Target: a band gap of 1.196 eV for ZrS2 (single layer), within 0.003 eV. Variable: strain along a shortest lattice vector under uniaxial stress. Method: PBE in VASP. For this search, runs are limited to -1.5, -0.75, 0, +0.75 and +1.5 %.

The first run, at +1.5 %, gives 1.204 eV.

Because the starting setting lies at the edge of the range and its result is too high, the remaining settings all lie on one side. Of these, +0.75 % is run next and yields 1.197 eV.

This meets the target of 1.196 eV within the tolerance, and the search is complete after two runs.